At what strain along [100] under uniaxial stress does the effective hole mass of ScNbO4 (Cmmm) reach 1.86 mₑ, within 0.01 mₑ? Calculations with HSE06 in VASP answer the question. The geometries used here were relaxed in advance with PBEsol. The calculations could be run only at -1.6, -0.8, 0, +0.8 and +1.6 %.

A first run at 0 % returns 1.92 mₑ. Too high, then. One point alone does not reveal the direction, so the next run is at +0.8 %. It returns 1.97 mₑ. Following a straight line through the last two points leads to about -0.96 %. The nearest setting on offer is -0.8 %, and it yields 1.89 mₑ. A straight line through the last two runs reaches the target at about -1.40 %. The nearest available setting is -1.6 %, which gives 1.86 mₑ. That counts as a match for 1.86 mₑ. The search stops after four runs.